**Search over biaxial strain in the (100) plane for a wanted mean nearest-neighbour distance in Zr2N2O (I4/mmm)**

Runs with PBEsol in VASP are to find the biaxial strain in the (100) plane at which the mean nearest-neighbour distance of Zr2N2O (I4/mmm) is 2.0436 Å, within 0.0007 Å. The settings are limited to 0, +1, +2 and +3 %.

Run 1, at +1 %, gives 2.0389 Å. The value is too low. Since stretching a crystal usually moves its atoms apart, the next setting is +3 %, which gives 2.0495 Å. A straight line through the last two results points to about +1.9 %. +2 % is the nearest setting and gives 2.0438 Å. Done: +2 % gives 2.0438 Å, close enough to 2.0436 Å, in three runs.